Selecting from crystals that contain yttrium by their Debye temperatures

Which of 16 crystals that contain yttrium has a Debye temperature of 701 K, within 10 K? To find out, the Debye temperature is calculated with PET-MAD-S 1.6 in UPET 0.3.1 for one candidate at a time. The following table gives the mean atomic mass, known already, for all candidates.

| candidate | mean atomic mass (u) |
|---|---|
| Y6AlGaCd2S14 (P3) | 54 |
| YAgGe (P-62m) | 90 |
| YIn4N5 (R-3m) | 62 |
| K2YTe2F (Cmmm) | 74 |
| La2YCd3 (P-3m1) | 117 |
| YMgAg (P6_3/mmc) | 74 |
| YN (zinc blende) | 51 |
| LuYZnOs (F-43m) | 130 |
| Y3AlP4 (Pm-3m) | 52 |
| YZrHf2 (P-6m2) | 134 |
| YGa2InN4 (P2/m) | 50 |
| Y2GaBP4 (Pm) | 48 |
| YScN2 (Cm) | 40 |
| Rb2YTe2F (Cmmm) | 89 |
| YAs (rock salt) | 82 |
| YHf2 (R-3m) | 149 |

In the search that follows, one guide is the trend seen earlier for crystals that contain yttrium: where the mean atomic mass is higher, the Debye temperature is mostly lower.

We begin with YHf2, which gives 236 K. With the last value too low, YScN2 is taken next, as its mean atomic mass (40 u) is lower. The calculation yields 706 K. That matches the target of 701 K within the tolerance, so this is the crystal that was looked for.